Using mBEEF in VASP, we determine at which pressure the volume per atom of Be4Te3Se (P-4m2) comes to 20.366 Å³, within 0.080 Å³. Keep in mind that runs exist only for 0, 2, 4 and 6 GPa, so the answer must be one of these settings.

Run one is made at 0 GPa. It gives 20.988 Å³. The value so far is too high. Since pressure lowers the volume per atom, the next setting to try is 4 GPa, which gives 19.852 Å³.

A straight line through the last two runs reaches the target at about 2.2 GPa. The nearest available setting is 2 GPa, which gives 20.382 Å³. That result is close enough to the target of 20.366 Å³, and no further runs are needed.